The aim is to find the biaxial strain in the (0001) plane at which the minimum optical phonon frequency of LiNbO3 (R-3) reaches 165.10 cm⁻¹, to within 1.00 cm⁻¹. This is answered with PET-OMat-S calculations in UPET 0.3.1. Runs may be carried out at -2.4, -1.2, 0, +1.2 and +2.4 %, and at no other settings.

Run one is made at 0 % and gives 158.90 cm⁻¹. Since the result falls short of the target and one run alone cannot indicate the direction, a second run at +2.4 % is made. This gives 112.26 cm⁻¹. Since the value moved further from the target, the next run goes the other way, to −1.2 %. The result is 162.13 cm⁻¹.

Continuing in the same direction, since the last step did not go far enough, a run at −2.4 % gives 165.26 cm⁻¹. With this the target of 165.10 cm⁻¹ is met to within tolerance, and no further runs are needed. If the runs are interpolated, 165.10 cm⁻¹ itself would be reached at about −2.34 %.